# Screening of crystals of three elements by formation energy

The search covers 16 crystals of three elements and seeks a formation energy of −1.8122 eV/atom, within 0.0800 eV/atom. The formation energy of each candidate is calculated separately with vdW-DF-C09 in SIESTA.

Earlier calculations give the volume per atom of each candidate, listed in the following table.

| candidate | structure | volume per atom (Å³) |
|---|---|---|
| AlGa4P5 | R3m | 20.72 |
| Mg10GeBi | C2 | 22.64 |
| Cu2PdH2 | I4/mmm | 8.64 |
| Ga5As2P3 | R3m | 21.70 |
| RuSO | Cmmm | 13.48 |
| LiMo3S6 | P-3m1 | 16.11 |
| PdPtGe | Pm | 15.26 |
| Ti5Al2C3 | R-3m | 13.04 |
| YZrHf2 | P-6m2 | 23.52 |
| LiBiS2 | P4/mmm | 21.71 |
| Hf5C2N3 | R-3m | 11.83 |
| Ga7As3P4 | R3m | 21.80 |
| LaBiO3 | R3c | 16.82 |
| NaGaO2 | R-3m | 10.46 |
| Zn5CdO6 | P3m1 | 12.50 |
| GaBSb2 | R3m | 23.52 |

Among crystals of three elements, a larger volume per atom mostly goes with a higher formation energy, according to earlier results. The search makes use of this.

The calculation for Zn5CdO6, taken first, yields −1.5427 eV/atom.

This result is too high, so the next candidate has a smaller volume per atom: NaGaO2, with 10.46 Å³. It gives −2.0367 eV/atom.

From a linear estimate, the target corresponds to a volume per atom of about 11.39 Å³. The search continues with Hf5C2N3, whose volume per atom of 11.83 Å³ is nearest, and obtains −1.8227 eV/atom.

This crystal fulfils the condition, which concludes the search.